The task is to find the number of layers that brings the band gap of PbSe (Cmcm) to 0.90 eV within 0.02 eV. To this end, calculations were performed with rev-vdW-DF2 in VASP 6.6.1. The available settings are limited to 1, 2, 3 and 4 layers, and calculations at intermediate values are not possible.

The initial run was made at 1 layer and produced 1.26 eV. The first run used the setting at one end of the range, and its value came out too high. That leaves only the settings on one side, so 3 layers is tried next. It gives 0.96 eV. The last step went in the right direction but not far enough, so the next run was made further on, at 4 layers. It gave 0.89 eV. The tolerance is met, and the search is accordingly closed.

All of the runs discussed in this section are collected below in chronological order.

```
layers  band gap (eV)
1                1.26
3                0.96
4                0.89
```